The target is an elastic constant C12 of 105.84 GPa, within 4.00 GPa, and the candidates are 11 crystals that contain copper. Calculations with PBE in VASP 6.6.1 are run for one candidate after another.

Earlier calculations provide the formation energy for every candidate, as shown in the following table.

```
candidate     structure  formation energy (eV/atom)
CoCu3             Fm-3m                        0.21
Al2CuRh          P4/mmm                       −0.64
AlCoCu             P3m1                       −0.03
AlNiCu2            P3m1                       −0.12
LiCuCl2            P3m1                       −1.14
Cu2S       antifluorite                       −0.05
TiCu          NiAs type                        0.34
CaCu5            P6/mmm                       −0.13
AlCuWMo           F-43m                        0.17
Al5Ni3Cu2        P4/mmm                       −0.49
Li2CuS2           P-4m2                       −0.81
```

Among crystals that contain copper, a higher formation energy has mostly gone with a higher elastic constant C12 in earlier results. This trend guides the choice of candidates.

Starting with Cu2S, the calculated elastic constant C12 is 88.94 GPa.

To bring the value up, the next candidate should have a higher formation energy. The choice is AlCuWMo, at 0.17 eV/atom, which gives 185.40 GPa.

The last two results, joined by a straight line, meet the target at a formation energy of about −0.01 eV/atom. Of the remaining crystals, AlCoCu (−0.03 eV/atom) is closest. It gives 102.56 GPa.

This crystal is the one that was looked for, so the search ends here.